We searched for the biaxial strain in the (001) plane that brings the volume per atom of Mg2TiO4 (P4_122) to 10.97 Å³ within 0.02 Å³, calculating each setting with rigid-ion Morse in LAMMPS 22 Jul 2025. Calculations are available only at -4.5, -3, -1.5 and 0 %, so the answer is limited to these settings.

At -1.5 %, the starting point, the result is 10.85 Å³. So far the result is too low. Because stretching a crystal usually gives it more volume, the search continued with 0 % and obtained 10.98 Å³. The target, 10.97 Å³, is thus reached within the tolerance after two runs, and the search ends. An interpolation between the runs puts the point of exactly 10.97 Å³ near -0.12 %.